# A search among crystals that contain rubidium for a specified maximum zone-centre phonon frequency without LO shift

Among 10 crystals that contain rubidium, a crystal with a maximum zone-centre phonon frequency without LO shift of 132.57 cm⁻¹, within 20.00 cm⁻¹, is sought. The candidates are calculated individually with PET-MAD-S 1.6 in UPET.

Known values of mean atomic mass for the candidates are listed in the following table.

```
candidate	mean atomic mass (u)
Rb2Na2PBr (P4mm)	54.63
Rb2Sn2H5Br (P4/mmm)	49.33
RbHgCl3 (cubic perovskite)	78.48
RbMg2TlF6 (P4/mmm)	45.24
Rb2SnI4BrCl (I4mm)	101.40
RbSrBi (Imm2)	127.36
RbMgF3 (cubic perovskite)	33.35
RbCu4Te3 (P4/mmm)	90.31
Rb5AuSe3 (P-62m)	95.69
RbH (P6_3/mmc)	43.24
```

In earlier results for crystals that contain rubidium, the mean atomic mass and the maximum zone-centre phonon frequency without LO shift mostly move in opposite directions, so that a higher mean atomic mass tends to accompany a lower maximum zone-centre phonon frequency without LO shift. This informs the choice of candidate.

The first result, for Rb2Sn2H5Br, is 1129.42 cm⁻¹. Since the value exceeds the target, the next candidate has a higher mean atomic mass. This is RbSrBi (127.36 u), which yields 111.35 cm⁻¹. The value lies below the target. Moving to a lower mean atomic mass, the next choice is Rb2SnI4BrCl (mean atomic mass: 101.40 u), with the result 268.54 cm⁻¹. Result: no crystal found. Judging by the results so far and the rule that guided the search, the mean atomic mass of the sought crystal is expected to lie between 101.40 u and 127.36 u. No untried candidate lies in this interval. The closest result was 111.35 cm⁻¹, for RbSrBi.